The mean nearest-neighbour distance across crystals of three elements and how to hit a target

We search 15 crystals of three elements for a mean nearest-neighbour distance of 2.217 Å, within 0.020 Å, calculating one candidate after another with PBEsol as implemented in VASP. We already know the mean atomic mass of each candidate, collected in the table below.

```
candidate	mean atomic mass (u)
Co4PtGe (P-6m2)	83.9
V2MoS6 (P4_2/mnm)	43.4
CoNiW4 (R-3m)	142.2
Zr2N2O (Pnma)	45.3
HfTi7O16 (P1)	32.1
TaNbS8 (P422)	53.0
Fe3Co2Ni3 (Pm)	57.7
Hg4SnSe5 (I4/mmm)	131.6
MgCd2S3 (P3m1)	57.6
Cd6Te5Se (Cm)	116.0
Al8BiAs7 (Pmm2)	59.3
Al2CoIr (P4/mmm)	76.3
ZnHgS2 (P4/mmm)	82.5
LiIn2Bi (Heusler)	111.4
K3SeF (Pm-3m)	43.1
```

Earlier work on crystals of three elements suggests a helpful rule for them: where the mean atomic mass is higher, the mean nearest-neighbour distance is mostly larger as well. This guides the choice.

Starting with Fe3Co2Ni3, the calculation gives 2.437 Å. With the result above the target, we try HfTi7O16, whose mean atomic mass of 32.1 u is lower. Its result is 1.888 Å. A straight line through the last two results puts the target at a mean atomic mass of about 47.4 u. Of the remaining candidates, Zr2N2O (45.3 u) comes closest, and it gives 2.211 Å. That settles it: this is the crystal the search set out to find.